Using r2SCAN in VASP, I calculate the change in volume per atom of one candidate at a time until one of 12 lead-doped crystals reaches 7.30 %, within 0.20 %. For each candidate, the distance to the site's neighbours is known from earlier calculations and is given here.

| candidate | crystal structure | defect | mean distance to neighbours (Å) |
|---|---|---|---|
| InBi | zinc blende | Pb-doped, cell of 32 atoms | 3.05 |
| TaNb2VN4 | Pmm2 | Pb-doped, cell of 32 atoms | 2.37 |
| AlGa3SbAs3 | Amm2 | Pb-doped, cell of 32 atoms | 2.79 |
| Al3Ga2As5 | R3m | Pb-doped, cell of 30 atoms | 2.76 |
| HfTi2CN2 | Imm2 | Pb-doped, cell of 30 atoms | 2.37 |
| In2Pt | antifluorite | Pb-doped, cell of 24 atoms | 2.82 |
| AlAgO2 | R-3m | Pb-doped, cell of 28 atoms | 2.22 |
| Sc3InN4 | P2/c | Pb-doped, cell of 32 atoms | 2.41 |
| Al | I4/mmm | Pb-doped, cell of 36 atoms | 2.97 |
| SrLaAlO4 | I4mm | Pb-doped, cell of 35 atoms | 2.22 |
| AlAg | P3m1 | Pb-doped, cell of 32 atoms | 2.98 |
| LiHg | CsCl type | Pb-doped, cell of 32 atoms | 2.91 |

Among lead-doped crystals, a larger distance to the site's neighbours mostly goes with a smaller change in volume per atom, as earlier results show. This tells me which candidate to try.

My first calculation is for Pb-doped HfTi2CN2, and it gives 4.07 %. The value falls short of the target, so I move to Pb-doped AlAgO2, whose distance to the site's neighbours of 2.22 Å is smaller. The calculation gives 7.21 %. With this crystal I have found the one with 7.30 %, after two runs in all.